# Picking a crystal from the crystals of four elements by its mean nearest-neighbour distance

Question for this entry: which of the 16 crystals of four elements reaches a mean nearest-neighbour distance of 2.396 Å (within 0.030 Å)? Each candidate gets its own PBE calculation in VASP. Candidates with their mean atomic mass, known in advance:

| candidate | structure | mean atomic mass (u) |
|---|---|---|
| MgPbTeSe | P3m1 | 109.52 |
| Hf2NbC2N | P3m1 | 81.32 |
| KCr2FeO8 | C2/m | 27.24 |
| Li6SbPTe8 | Amm2 | 75.95 |
| Y2TaNbO8 | Immm | 48.30 |
| HfTi3Si2Ge2 | Fmmm | 65.44 |
| CaTiPd4P4 | C2/m | 63.75 |
| RuMoSiGe | Pmm2 | 74.43 |
| Ti2V2Si3Sn | Pm | 50.07 |
| K2TaBiO6 | P4/mmm | 56.41 |
| MgZn2CuO4 | Cm | 35.33 |
| AlGa2Sb2N | I-4m2 | 70.66 |
| Sr2Zr2Bi3Cl3 | Amm2 | 109.10 |
| Co2Ni8PdPt | Pm | 74.08 |
| Li8WSnO8 | P-1 | 27.00 |
| SiGePbS6 | P2 | 55.59 |

Among crystals of four elements, a higher mean atomic mass has mostly gone with a larger mean nearest-neighbour distance in earlier results, so I let that guide the choice. I started with MgZn2CuO4 and got 1.983 Å. That falls short, so I went to a higher mean atomic mass with HfTi3Si2Ge2 (65.44 u): 2.663 Å. The last two results point, along a straight line, to a mean atomic mass near 53.62 u. I ran SiGePbS6, whose mean atomic mass is 55.59 u, and got 2.220 Å. The linear estimate from the last two results is a mean atomic mass of about 59.50 u. The closest remaining candidate is K2TaBiO6, at 56.41 u, which gives 2.205 Å. I expected K2TaBiO6 to come closer, but it moved away. The mean atomic mass does not tell the whole story. To bring the value up I chose CaTiPd4P4, whose mean atomic mass of 63.75 u is higher. Its result is 2.373 Å. This is within tolerance, so the search ends here after five runs.